The task is to find a crystal with a density of 4.4 g/cm³, within 0.3 g/cm³, among 14 crystals that contain silicon. The density of each candidate is computed separately with optB88-vdW in SIESTA.

The table lists the known mean atomic mass of every candidate.

| candidate | structure | mean atomic mass (u) |
|---|---|---|
| ZrPtSi | Pnma | 104.80 |
| In2Si2O7 | C2/m | 36.16 |
| Si2Ge3C3 | R3m | 38.76 |
| NiRuSi4 | P4/mmm | 45.35 |
| SiSn3O8 | R-3 | 42.68 |
| CoPdSi2 | Pmmn | 55.38 |
| ZrIrSi | Pnma | 103.84 |
| NiIr3Si3Ge | Pm | 99.03 |
| BeSiN2 | P-6m2 | 16.28 |
| SiPbN2 | P3m1 | 65.82 |
| ZrSi | Cmmm | 59.65 |
| CoNiSi2 | Pmn2_1 | 43.45 |
| SiSn | zinc blende | 73.40 |
| Mg4SiGe | P4/mmm | 32.99 |

Earlier results for crystals that contain silicon show that those with a higher mean atomic mass mostly have a higher density. This guides the choice of the next candidate.

For NiRuSi4, the first candidate, the calculation gives 5.1 g/cm³.

This result is too high. A crystal with a lower mean atomic mass is tried next. That is Si2Ge3C3, with a mean atomic mass of 38.76 u. It gives 4.5 g/cm³.

Since this agrees with the target 4.4 g/cm³, the crystal sought has been found.